Here the question is which of 10 crystals that contain indium has a shear modulus of 24.91 GPa, within 1.00 GPa. To answer it, I calculate the shear modulus with PET-MAD-S 1.6 in UPET 0.3.1, one crystal at a time.

I start from the mean nearest-neighbour distance of each candidate, known from earlier calculations:

| candidate | structure | mean nearest-neighbour distance (Å) |
|---|---|---|
| Mg3In3SiGe | Pm | 2.759 |
| GaIn2Sb2P | P3m1 | 2.617 |
| InCu2Au | P4/mmm | 2.758 |
| Y2InN3 | Immm | 2.386 |
| In3Sb2P | I-4m2 | 2.711 |
| AlGa4InAs2P4 | Cm | 2.390 |
| AlIn4N5 | R3m | 2.074 |
| GaInS3 | R-3 | 2.438 |
| GaIn3As2N2 | Pmm2 | 2.263 |
| Al2GaInSbAs3 | P1 | 2.507 |

Earlier results on crystals that contain indium link a larger mean nearest-neighbour distance to a lower shear modulus in most cases, and I rely on that when picking candidates.

1. For AlGa4InAs2P4, the first crystal I calculate, the result is 42.71 GPa.
2. Since the value is too high, I choose a crystal with a larger mean nearest-neighbour distance, namely Al2GaInSbAs3 at 2.507 Å. Its result is 32.88 GPa.
3. From the last two results, a straight line suggests a mean nearest-neighbour distance near 2.602 Å. I take GaIn2Sb2P, the nearest of those left at 2.617 Å, and obtain 24.90 GPa.

This is the crystal I was looking for, so the search ends here.